A net spin moment per atom of 0.49 μB, with a tolerance of 0.06 μB, is to be found among 11 crystals that contain phosphorus. Each candidate is calculated separately with PBE in VASP.

Earlier calculations provide mean nearest-neighbour distance for all candidates, as summarised below.

```json
[
  {"candidate": "TaMnMoP3 (R3)", "mean nearest-neighbour distance (Å)": 2.4150},
  {"candidate": "LiMnPO4 (I-4)", "mean nearest-neighbour distance (Å)": 1.6966},
  {"candidate": "CeRuPO (P4/nmm)", "mean nearest-neighbour distance (Å)": 2.3362},
  {"candidate": "CrSbPO (P4/nmm)", "mean nearest-neighbour distance (Å)": 2.3048},
  {"candidate": "Mn2Cd2AsP (P4mm)", "mean nearest-neighbour distance (Å)": 2.5369},
  {"candidate": "Cr2PCl (P-4m2)", "mean nearest-neighbour distance (Å)": 2.4155},
  {"candidate": "Li2CrCoP2 (P-4m2)", "mean nearest-neighbour distance (Å)": 2.3873},
  {"candidate": "Fe2PCl (P-4m2)", "mean nearest-neighbour distance (Å)": 2.2673},
  {"candidate": "Fe4P (P-43m)", "mean nearest-neighbour distance (Å)": 2.0992},
  {"candidate": "TbP (rock salt)", "mean nearest-neighbour distance (Å)": 2.8464},
  {"candidate": "CaCo2P2 (I4/mmm)", "mean nearest-neighbour distance (Å)": 2.3889}
]
```

Since earlier results for crystals that contain phosphorus show that a smaller net spin moment per atom is mostly found together with a larger mean nearest-neighbour distance, the candidates were chosen accordingly. The first candidate is TaMnMoP3, for which a net spin moment per atom of 0.13 μB is obtained. As the result is below the target, Fe2PCl was chosen next for its smaller mean nearest-neighbour distance (2.2673 Å). This gives 1.02 μB. The linear estimate based on the last two points gives a mean nearest-neighbour distance of about 2.3553 Å. Among the candidates not yet calculated, CeRuPO is closest at 2.3362 Å. It gives 0.16 μB. This is too low, so a crystal with a smaller mean nearest-neighbour distance is taken next: CrSbPO, with a mean nearest-neighbour distance of 2.3048 Å. It gives 0.52 μB. With the target of 0.49 μB matched within tolerance, the search ends at this crystal after four runs.